Using PBEsol in VASP 6.6.1, we determine at which pressure the volume per atom of Y2Hf2O7 (Fd-3m) comes to 12.2 Å³, within 0.1 Å³. Calculations are available only at the following settings: 0, 4, 8 and 16 GPa.

A first calculation at 0 GPa yields 12.7 Å³. The value so far is too high. Since pressure lowers the volume per atom, the next setting to try is 4 GPa, which gives 12.5 Å³.

The last two results, joined by a straight line, reach the target at about 10.0 GPa. Taking the nearest available setting, 8 GPa, gives 12.2 Å³. Since this lies within the tolerance, the search is finished.